Finding the share of Ru replaced by Pt at which AlRu (CsCl type) reaches a target lattice parameter a

At what share of Ru replaced by Pt does AlRu (CsCl type) reach a lattice parameter a of 3.080 Å, within 0.004 Å? Calculations with LAK in VASP 6.6.1 can answer that, as follows. Runs can be set up at 0, 37.5, 62.5, 87.5 and 100 %, but not at any setting other than these.

Starting at 87.5 %, the calculation gives 3.068 Å. Since the result is too low and a single run cannot tell the direction, I checked 62.5 % as well. The result there is 3.039 Å. Fitting a straight line to the last two runs gives roughly 98 %. Taking the nearest available setting, 100 %, the result is 3.082 Å. That counts as a match for the target, and the search is finished after three runs.